Among 10 crystals of space group I4/mmm, one is sought whose bulk modulus is 165.69 GPa within 7.00 GPa. Calculations with PET-OMat-S+D3(BJ) in UPET are run on one candidate after another. Earlier calculations give the volume per atom for each candidate:

| candidate | volume per atom (Å³) |
|---|---|
| Cs5Sr2Bi3 | 50.26 |
| Sc3In2N5 | 11.85 |
| Cs2Ca2Br5Cl | 35.87 |
| Mg4ZnO5 | 9.47 |
| Sc2AlN3 | 10.39 |
| Ba4Bi2O | 37.20 |
| Y2ScAlN4 | 12.42 |
| Cs2Ca2BrCl5 | 32.31 |
| Y2Sc3N5 | 12.58 |
| Hf2N2O | 17.17 |

The choice is guided by earlier results for crystals of space group I4/mmm. There, crystals with a larger volume per atom mostly had a lower bulk modulus. We start with Cs5Sr2Bi3 and get 13.61 GPa. That is below the target. A crystal with a smaller volume per atom should help, so Hf2N2O (17.17 Å³) is next, giving 164.57 GPa. Found it after two runs. The search ends.